The task is to bring the density of Al3NiPt (P3m1) to 8.08 g/cm³, within 0.03 g/cm³, by changing the pressure. Each run is a PBEsol calculation in VASP. The available settings are 0, 4, 8, 12 and 16 GPa. Runs at any other setting are not possible.

The first run, at 0 GPa, gives 7.54 g/cm³. With the value too low, and knowing that pressure raises the density, we choose 4 GPa. This run gives 7.73 g/cm³. We draw a straight line through the last two results. It meets the target near 11.4 GPa. We run at 12 GPa, the closest setting, and get 8.08 g/cm³. This is close enough to 8.08 g/cm³. The search ends after three runs.